This search uses HSE06@PBE in GPAW 26.7.0 to find the biaxial strain in the (001) plane at which SiO2 (I-42d) reaches a band gap of 7.63 eV within 0.01 eV. Keep in mind that a different method, r2SCAN, was used to relax the crystal structures before these calculations were done. Keep in mind that the search is limited to the settings 0, +0.75, +1.5 and +2.25 %, because runs can only be carried out at these.

The first run, at 0 %, gives 7.72 eV.

With the starting setting at one extreme and its result too high, the remaining options all lay in one direction. Following that direction, +0.75 % was run next and gave 7.67 eV.

The last two runs define a straight line, and it meets the target at about +1.35 %. Since +1.5 % is the nearest setting we can use, we run there and find 7.63 eV.

That is close enough to the target of 7.63 eV, and no further runs were needed. In total the search took three runs.